Target formation energy for Ta3W5 (Pmmm) through adjustment of the share of W replaced by Nb

We want to find the share of W replaced by Nb at which Ta3W5 (Pmmm) has a formation energy of -0.0762 eV/atom, give or take 0.0030 eV/atom. The runs use PBEsol in GPAW. The choice is limited to 0, 20, 60, 80 and 100 %. Runs at other settings are not possible.

We start at 0 % and obtain -0.0810 eV/atom. Since the first run, at the very edge of the range, fell short of the target, the search could only move one way. The run at 20 % followed and returned -0.0745 eV/atom. Since this is within the tolerance, we stop here.